Target: a volume per atom of 9.246 Å³ within 0.010 Å³ for Mg4Zn3O7 (R-3m). Variable: strain along [1-100] under uniaxial stress. Calculations: rigid-ion Morse, LAMMPS 22 Jul 2025. Only the settings -1.5, 0, +1.5 and +3 % are available for calculation.

Starting at 0 %: 9.321 Å³.

The value is too high. Given that stretching a crystal usually gives it more volume, the appropriate next setting is −1.5 %. The run with −1.5 % gives 9.252 Å³. 9.252 Å³ at −1.5 % is within the tolerance. Search finished after two runs.